**Setting the mean nearest-neighbour distance of ZrS2 (single layer) by adjustment of the biaxial strain in its plane**

The question is at which biaxial strain in its plane the mean nearest-neighbour distance of ZrS2 (single layer) reaches 2.5775 Å, to within 0.0010 Å. Calculations with SevenNet at the SevenNet-0+D3(BJ) level are used to answer it. Calculations are, however, available only at -2, -1, 0, +1 and +2 %, so the answer must be drawn from these settings alone.

The first run, at −1 %, gives 2.5635 Å. Because stretching a crystal usually moves its atoms apart, a value that is too low indicates which side of the range to explore. The next run, at +1 %, yields 2.5780 Å. This agrees with the target of 2.5775 Å to within the tolerance, and the search ends after two runs.